## Screening crystals that contain oxygen for a wanted density

The aim is to find which of 8 crystals that contain oxygen has a density of 5.63 g/cm³, within 0.20 g/cm³. The density is calculated for one candidate at a time with optB86b-vdW in VASP. The mean atomic mass is already known for each candidate and is listed in the table below.

```
candidate        mean atomic mass (u)
CdO (rock salt)                    64
BiClO (P4/nmm)                     87
CSO (R3m)                          20
TiO (WC type)                      32
BaO2 (I4/mmm)                      56
SnO2 (rutile)                      50
Al2O3 (R-3c)                       20
SnO (P4/nmm)                       67
```

For crystals that contain oxygen, earlier results show that a higher mean atomic mass mostly goes with a higher density, and the choice of candidates followed this trend. We start with CdO, which gives a density of 8.03 g/cm³. Since the value is too high, the next candidate is TiO, with a lower mean atomic mass of 32 u. Its result is 5.52 g/cm³. This crystal is therefore the one the search was looking for.